Using PBEsol in VASP, I look for the biaxial strain in the (11-20) plane at which the density of AlInAs2 (P3m1) equals 4.936 g/cm³, within 0.009 g/cm³. Runs are available at -3, -2, -1 and 0 % and at no other setting.

The first calculation is at 0 %. It gives 4.759 g/cm³. With the value too low, I look at what we know: stretching a crystal usually lowers its density. This points me to -2 %, and that run gives 4.875 g/cm³.

A straight line through the last two runs reaches the target at about -3.1 %. The nearest setting available is -3 %, and it gives 4.930 g/cm³. This meets the target of 4.936 g/cm³ within the tolerance, and the search stops.